There are 12 films that contain chromium to choose from, and the one wanted has a net spin moment per atom of 0.61 μB, to within 0.04 μB. Its net spin moment per atom is found by calculations with PBEsol in VASP, done for one candidate after another.

The following table shows the mean nearest-neighbour distance of the candidates, which is known from earlier calculations.

| candidate | crystal structure | film | mean nearest-neighbour distance (Å) |
|---|---|---|---|
| LiCrPBr(11-20) | P3m1 | 5.3 Å | 2.348 |
| Cr3NiSb4(10-10) | P-3m1 | 3.4 Å | 2.496 |
| Ti3Cr2N5(11-20) | – | 7 Å, Cr at the surface | 1.983 |
| Cr3Te2Se(11-20) | P-6m2 | 3.8 Å | 2.590 |
| CrCo2Si(110) | Heusler | 3.9 Å | 2.334 |
| CrFe4(100) | C2/m | 11.4 Å | 2.360 |
| Nb2MnCrP2(100) | Pmn2_1 | 5.3 Å | 2.387 |
| Cr2SbTe(11-20) | P-6m2 | 6.0 Å | 2.651 |
| CrAgTeSe(11-20) | R3m | 8.6 Å | 2.465 |
| CrAgTe2(11-20) | P-3m1 | 8.3 Å | 2.667 |
| Cr5Se4O6(001) | – | 7 Å, Se at the surface | 1.909 |
| CrSb2(001) | Pnnm | 7.9 Å | 2.638 |

Among films that contain chromium, a larger mean nearest-neighbour distance has mostly been found together with a larger net spin moment per atom in earlier results, so this helped decide which candidate to try next. Starting with LiCrPBr(11-20), the net spin moment per atom comes out as 0.75 μB. The value is too high. The next choice is therefore CrCo2Si(110), which has a smaller mean nearest-neighbour distance of 2.334 Å, and its result is 0.61 μB. Since this lies within the tolerance, this crystal is the one being searched for.